On the pressure required for a given density of Sr6ZnRu2O12 (C2/m)

At what pressure does the density of Sr6ZnRu2O12 (C2/m) reach 5.60 g/cm³, to within 0.03 g/cm³? This question is addressed here by calculations with PBE in Quantum ESPRESSO. The set of settings at which calculations were possible is limited to 0, 3, 6 and 9 GPa.

A first run is made at 9 GPa, giving 5.92 g/cm³.

The value obtained so far is too high. Since pressure raises the density, the next run uses 6 GPa, which gives 5.80 g/cm³.

Drawing a straight line through the two most recent results suggests about 1.0 GPa. The run is therefore made at 0 GPa, the nearest available setting, and yields 5.54 g/cm³.

Between 0 GPa and 6 GPa the value passes through the target. A calculation at 3 GPa, inside this range, gives 5.68 g/cm³.

Between the adjacent settings 0 GPa and 3 GPa the result passes the target of 5.60 g/cm³, but neither lies within the tolerance. The nearest result is that of 0 GPa, namely 5.54 g/cm³. By linear interpolation, the target would be reached at about 1.3 GPa.